**Locating the pressure at which SiS2 (P2_1/c) attains a target lattice parameter b**

At which pressure does SiS2 (P2_1/c) attain a lattice parameter b of 7.2482 Å (tolerance 0.0600 Å)? This is addressed with HSE06+D3 calculations performed in VASP 6.6.1. Calculations are available only at the following settings: 0, 2, 4 and 8 GPa.

Starting at 8 GPa, the calculation returns 7.0577 Å.

The result so far is too low. Given that pressure usually shortens the lattice parameters, 2 GPa is chosen next and yields 7.6098 Å.

From a straight line through the last two runs, the target lies at about 5.9 GPa. The run at 4 GPa, the closest available setting, gives 7.3821 Å.

The search ends without a match. Adjacent settings 4 GPa and 8 GPa bracket the target of 7.2482 Å, yet both results fall outside the tolerance. The nearest result is 7.3821 Å, from 4 GPa, and a straight line between the two reaches the target near 5.7 GPa.